### Setting the strain along [0001] under uniaxial stress for a given volume per atom of In5BiSb4 (R3m)

This page records a search for the strain along [0001] under uniaxial stress that gives In5BiSb4 (R3m) a volume per atom of 35.58 Å³, within 0.02 Å³. All runs were made with PBEsol in VASP 6.6.1. Only the settings 0, +0.75, +1.5 and +2.25 % can be used for the runs.

The first run is made at 0 %, and 35.31 Å³ is obtained. Because stretching a crystal usually gives it more volume, a value that is too low indicates on which side the next setting should lie. The setting +1.5 % was taken and yielded 35.59 Å³. The target of 35.58 Å³ is reached within the tolerance. No further settings were tried. About +1.446 % is obtained by interpolation as the setting for exactly 35.58 Å³.